### Searching over the pressure for a target minimum optical phonon frequency in GeTe (R3m)

We wish to determine the pressure that brings the minimum optical phonon frequency of GeTe (R3m) to 102.30 cm⁻¹, to within 2.00 cm⁻¹. The calculations are made in GPAW 26.7.0 with r2SCAN. It should be kept in mind that runs are possible at 0, 1.5, 3, 4.5 and 6 GPa and at no other settings.

To begin with, we try 0 GPa, and the result is 105.57 cm⁻¹.

Since the first run sat at the edge of the available settings and its value was too high, the remaining settings all lie on one side. Of these, 3 GPa is tried next and gives 91.46 cm⁻¹.

The target lies between the results at 0 GPa and 3 GPa, so we next try 1.5 GPa, which lies between them. It gives 97.42 cm⁻¹.

The search ends without a setting that meets the tolerance. The target of 102.30 cm⁻¹ lies between the results for 0 GPa and 1.5 GPa, which are neighbouring settings, but neither result is close enough. The closer of the two is 0 GPa, with 105.57 cm⁻¹. A straight line between the two results reaches the target at about 0.6 GPa.